Which strain along [1-100] under uniaxial stress brings the density of WSeS (P-3m1) to 9.212 g/cm³? We accept anything within 0.010 g/cm³. To find out, we run GFN1-xTB in tblite. The catch is that runs exist for -1.2, 0, +1.2 and +2.4 % and for nothing in between.

Start with 0 %. The value comes out at 9.139 g/cm³.

Right now we are too low. From physics, stretching a crystal usually lowers its density. So the next run should use −1.2 %. That run gives 9.217 g/cm³.

That result falls inside the tolerance. The search ends here, with two runs in total.

If we interpolate between the runs, we get about −1.12 % for exactly 9.212 g/cm³.